The question is at which biaxial strain in the (0001) plane the density of Cd4Te2SeS (R3m) reaches 5.206 g/cm³, within 0.010 g/cm³. Calculations with PBE in VASP 6.6.1 provide the answer. Only the settings 0, +1.5, +3 and +4.5 % can be examined, as the runs are restricted to these values.

A first run at +3 % produces 5.112 g/cm³. It is known that stretching a crystal usually lowers its density. As the result so far was too low, the search continued with 0 %, yielding 5.301 g/cm³.

A linear estimate based on the two most recent runs places the target near +1.5 %, so the next calculation is made at +1.5 %, the closest available setting. It yields 5.205 g/cm³. That result falls within the tolerance, which brought the search to an end.

The runs described above are listed in the following table in the order in which they were carried out.

```
strain (%)  density (g/cm³)
3                     5.112
0                     5.301
1.5                   5.205
```